### Crystals that contain hydrogen: selection by minimum direct gap

The aim was to find which of 14 crystals that contain hydrogen had a minimum direct gap of 5.409 eV, within 0.100 eV. The minimum direct gap was calculated with HSE06@PBE in GPAW 26.7.0 for one candidate at a time. The crystal structures had been relaxed beforehand with PBEsol. The mean atomic mass of each candidate was already known and is listed in the following table.

```
candidate          structure  mean atomic mass (u)
KSrH3       cubic perovskite                  25.9
RbAlH4                 I-4m2                  19.4
BaSrLi2H6             P4/mmm                  24.5
CsRbH2                P4/mmm                  55.1
Ca2OsH6                Fm-3m                  30.7
Mg3H2Cl4              I4/mmm                  24.1
Lu2H2C                 I-4m2                  72.8
RbInH4                 I-4m2                  34.1
GaHO2                 Pmn2_1                  25.7
SnH5CN2Cl3              Amm2                  22.5
BaTlSiH                 P3m1                  92.7
CaH12Br2O6              P321                  14.7
CdSnH2O4                  Pm                  37.1
Rb2CaH4               I4/mmm                  30.7
```

In earlier results for crystals that contain hydrogen, crystals whose mean atomic mass was higher mostly had a smaller minimum direct gap. Candidates were chosen with this in mind.

Ca2OsH6 was calculated first, and its minimum direct gap was found to be 4.048 eV. The value lay below the target, so the search moved to a lower mean atomic mass. For CaH12Br2O6, with 14.7 u, the calculation gave 5.479 eV. With this result the search was complete, as the crystal met the target.